12 crystals of space group Pbam are candidates. Target formation energy: -2.00 eV/atom, within 0.07 eV/atom. Each is calculated in turn with PBE+U in VASP. Mean atomic mass, already known, for each candidate:

\begin{tabular}{lr}
\hline
candidate & mean atomic mass (u) \\
\hline
Nd2Ni2O5 & 53.98 \\
Eu5Al2Sb6 & 118.79 \\
Mn2Ga2Bi2O9 & 54.08 \\
GdReB4 & 64.45 \\
Sr3Eu2Sn2As6 & 96.44 \\
RbMnOF3 & 35.57 \\
Sc2Cr4O9 & 29.46 \\
In2Fe4O9 & 39.80 \\
Sr2Mn2O5 & 40.57 \\
Eu5Sn2P6 & 91.00 \\
CsVOF3 & 42.81 \\
Sr2Cr2O5 & 39.91 \\
\hline
\end{tabular}

Among crystals of space group Pbam, a higher mean atomic mass has mostly gone with a higher formation energy in earlier results. The choice follows this.

The first candidate, Eu5Sn2P6, gives -0.88 eV/atom.

This is too high, so a crystal with a lower mean atomic mass is taken next: Nd2Ni2O5, whose mean atomic mass is 53.98 u. It gives -2.53 eV/atom.

Linear estimate from the last two results: mean atomic mass about 65.87 u. Closest remaining is GdReB4, at 64.45 u, giving -0.54 eV/atom.

By a straight line through the last two points, the target lies near 56.77 u in mean atomic mass. Mn2Ga2Bi2O9 (54.08 u) is nearest and gives -1.98 eV/atom.

This crystal meets the target of -2.00 eV/atom within tolerance. Search ends.